**Searching among crystals that contain germanium for a crystal with a target effective hole mass**

This experiment searches 12 crystals that contain germanium for an effective hole mass of 1.864 mₑ, allowing 0.050 mₑ either way. Each candidate is calculated separately with PBE, using VASP.

The following values of band gap come from earlier calculations on the candidates.

```
candidate    structure  band gap (eV)
Mg3ZnGe4O12         C2           2.25
Si3GeO8             P3           4.56
Zn2GeP2I2           C2           0.83
Ta2GeSnO8          I-4           0.57
HfGeSn2N4           Cm           1.33
ZrSi2GeO8         P3m1           3.92
HfSi2GeO8         P3m1           3.91
TiGe3O8           Cmmm           0.38
VGe2SbO6          Amm2           1.57
ZrSiGeN4            Pm           1.90
TiGe2SnO6          R3m           1.41
GePbI4            C2/m           1.10
```

For crystals that contain germanium, earlier results suggest that the band gap and the effective hole mass mostly rise together. Candidates with a larger band gap are therefore expected to have a larger effective hole mass.

Candidate 1 is Si3GeO8, giving 1.918 mₑ.

The value is too high. We move to a smaller band gap and take ZrSi2GeO8 (3.92 eV), which gives 1.864 mₑ.

The result matches the target of 1.864 mₑ within the tolerance, and this crystal is the one sought. The search ends after two runs.